This section determines, by PBEsol+D3(BJ) calculations in SIESTA 5.4.2, the pressure that brings the lattice parameter a of LiCuS (half-Heusler) to 5.33 Å within 0.01 Å. Runs can be performed at 0, 4, 8 and 12 GPa, and at no other setting.

Starting at 8 GPa, the result is 5.27 Å. Present result: too low. Relevant relation: pressure usually shortens the lattice parameters. Next setting: 0 GPa. Result at 0 GPa: 5.42 Å.

Assuming a straight line through the last two results, the target lies near 4.8 GPa. The run is made at the closest available setting, 4 GPa, and gives 5.34 Å. The result lies within the tolerance, so the search ends here.